# Which of the crystals that contain nitrogen comes closest to a target minimum direct gap?

Problem: among 8 crystals that contain nitrogen, find one with a minimum direct gap within 0.090 eV of 3.189 eV. Method: PBE+SOC, in SIESTA 5.4.2, calculating one candidate after another. A relaxation with PBE preceded these calculations and provided the crystal structures. To guide the search, we use the mean atomic mass of each candidate, which is already available:

| candidate | structure | mean atomic mass (u) |
|---|---|---|
| InAlN2 | P3m1 | 42.5 |
| AlBN2 | P3m1 | 16.5 |
| GaSbN2 | P3m1 | 54.9 |
| YScGa4N6 | Cm | 41.4 |
| YGaN2 | P3m1 | 46.7 |
| ScAlN2 | P3m1 | 25.0 |
| ScGaN2 | P3m1 | 35.7 |
| GaAlN2 | P3m1 | 31.2 |

Among crystals that contain nitrogen, a higher mean atomic mass mostly goes with a smaller minimum direct gap, according to earlier results. This helps us choose the next candidate.

For the first candidate, AlBN2, we obtain a minimum direct gap of 5.040 eV. The result is above the target. The next candidate should have a higher mean atomic mass, so we take GaAlN2 (31.2 u) and obtain 2.757 eV. The linear estimate from the last two results is a mean atomic mass of about 28.4 u. We take ScAlN2, whose mean atomic mass of 25.0 u is nearest, and obtain 3.204 eV. That matches the target of 3.189 eV, and the search is complete.